At which pressure does the volume per atom of GaN (zinc blende) come to 11.48 Å³, within 0.06 Å³? We determine this with PBE in the unnamed plane-wave code. Only the settings -2, -1, 0, 1.8, 4.2, 9, 18, 30, 45 and 60 GPa are open to calculation.

The first run, at 0 GPa, gives 11.76 Å³.

So far the result is too high, and pressure lowers the volume per atom. The search therefore continues with 18 GPa and obtains 10.79 Å³.

A linear estimate from the last two runs places the target near 5.2 GPa. We run at 4.2 GPa, the closest setting available, and obtain 11.49 Å³.

This is close enough to the target of 11.48 Å³, which ends the search after three runs.